At which pressure does the band gap of MgH2O2 (P-3m1) reach 5.38 eV, within 0.03 eV? r2SCAN+D4 calculations in VASP answer this. No setting other than 0, 1.5, 3 and 6 GPa can be run.

Run one, at 0 GPa: 5.31 eV. The opening run, at an extreme setting, gave too low a value. That leaves settings on a single side. Next is 3 GPa, with a result of 5.60 eV.

Since the target falls between the values at 0 GPa and 3 GPa, the run at 1.5 GPa, between them, comes next and gives 5.47 eV. No setting meets the tolerance. The results for 0 GPa and 1.5 GPa bracket the target of 5.38 eV, but neither lies within tolerance. The closest is 0 GPa, at 5.31 eV. A straight line between the two results reaches 5.38 eV at about 0.7 GPa.